### Which biaxial strain in the (001) plane gives PtSi (Pnma) the volume per atom we want?

Using PBEsol in VASP, I look for the biaxial strain in the (001) plane at which the volume per atom of PtSi (Pnma) equals 14.37 Å³, within 0.03 Å³. Runs are available at -3.6, -2.4, -1.2 and 0 % and at no other setting.

Starting at 0 %, I obtain 14.89 Å³.

With the value too high, I look at what we know: stretching a crystal usually gives it more volume. This points me to −2.4 %, and that run gives 14.54 Å³.

The linear estimate from the last two runs is about −3.6 %. I use −3.6 %, the nearest available setting, which gives 14.38 Å³.

That is close enough to 14.37 Å³, and the search ends.